We are looking for a band gap of 2.59 eV, within 0.20 eV, among 11 crystals of two elements. The band gap is calculated for one crystal at a time, with HSE03 in VASP. Keep in mind that the geometries come from an earlier relaxation with PBEsol.

To guide the choice, we use the mean atomic mass, which is known for all candidates:

```
candidate    structure  mean atomic mass (u)
PtSe         rock salt                 137.0
LiI           wurtzite                  66.9
Si3N4            Fd-3m                  20.0
OsSe2             Pnnm                 116.1
InSb         rock salt                 118.3
GaSb       zinc blende                  95.7
Cu2O             Pn-3m                  47.7
InN           wurtzite                  64.4
WO2             rutile                  71.9
HfO2            rutile                  70.2
BaS           P6_3/mmc                  84.7
```

To choose the next candidate, we use a trend from earlier results for crystals of two elements: where the mean atomic mass is higher, the band gap is mostly smaller.

First up is PtSe, with a result of 0.00 eV.

Being below the target, the result points to a lower mean atomic mass. For GaSb (mean atomic mass 95.7 u), the calculation gave 0.76 eV.

This is too low, so a crystal with a lower mean atomic mass is chosen next: LiI, with a mean atomic mass of 66.9 u. It gives 5.26 eV.

Drawing a straight line through the last two points, we expect the target near a mean atomic mass of 84.0 u. The closest candidate left is BaS, at 84.7 u. Its result is 3.24 eV.

At this point the exercise has a clear outcome. Following the rule, the wanted crystal should have a mean atomic mass from 84.7 u to 95.7 u, but no untried candidate lies in that interval. Of the crystals we did compute, BaS came nearest, with 3.24 eV. In all, the search took four runs.